Here we search for the biaxial strain in the (001) plane that gives AlNi (CsCl type) a maximum zone-centre phonon frequency without LO shift of 312 cm⁻¹, within 1 cm⁻¹. Each run is a calculation with PBEsol in the unnamed plane-wave code. The available settings are -1.5, -0.75, 0, +0.75 and +1.5 %, and runs can only be done at these values.

We start at 0 % and get 303 cm⁻¹. That is too low, and one run alone does not tell us which way to go, so we make a second run at +0.75 %. It gives 299 cm⁻¹. A straight line through the last two runs reaches the target at about -1.69 %. The nearest setting available is -1.5 %, and it gives 312 cm⁻¹. We have hit the target of 312 cm⁻¹ closely enough, so no more runs are needed. In total the search took three runs.